Selecting the biaxial strain in its plane for a given mean nearest-neighbour distance in MoS2 (single layer)

For MoS2 (single layer), the biaxial strain in its plane is to be found at which the mean nearest-neighbour distance equals 2.4576 Å within 0.0020 Å. To this end, a series of calculations is performed in VASP with LAK. Runs were possible at 0, +1, +2 and +4 % only, and the discussion below is confined to these settings.

As a starting point, the calculation at 0 % gives 2.4250 Å. At +2 %, the calculation gives 2.4410 Å. This setting was selected because the preceding value was too low and because stretching a crystal usually moves its atoms apart.

A linear estimate based on the last two runs places the target near +4.1 %. The closest setting that can be used is +4 %, and there the result is 2.4590 Å. With this result, the target of 2.4576 Å is met within the tolerance, and the search concludes after three runs.